This exercise finds the biaxial strain in the (001) plane giving SiC (zinc blende) a band gap of 0.99 eV, within 0.02 eV. All runs are PBEsol calculations in GPAW. The calculations can be set up for the following settings and no others: -3.6, -2.4, -1.2 and 0 %.

A first run at 0 % returns 1.24 eV. The first result, taken at an end of the range, was too high. This leaves only one direction open. Running with -1.2 % gives 1.12 eV.

The linear estimate from the last two runs is about -2.5 %. We use the closest setting, -2.4 %, and get 0.99 eV. This falls within the tolerance. The search is complete after three runs.